Runs with r2SCAN in VASP 6.6.1 are to find the pressure at which the lattice parameter c of Al12CuAgIr2 (P3m1) is 15.06 Å, within 0.06 Å. Settings other than 0, 5, 10, 15 and 20 GPa cannot be run.

The first setting, 0 GPa, gives 16.33 Å. The result so far is too high, and pressure usually shortens the lattice parameters. 5 GPa is therefore next and gives 15.94 Å. A straight line through the last two results points to about 16.3 GPa. 15 GPa is the nearest setting and gives 14.89 Å. The results at 5 GPa and 15 GPa straddle the target. 10 GPa lies between and gives 15.03 Å. This is within tolerance, and the search ends after four runs. Interpolated between the runs, the setting for exactly 15.06 Å is about 9.84 GPa.

All runs above are tabulated here in order of execution.

| pressure (GPa) | c (Å) |
|---|---|
| 0 | 16.33 |
| 5 | 15.94 |
| 15 | 14.89 |
| 10 | 15.03 |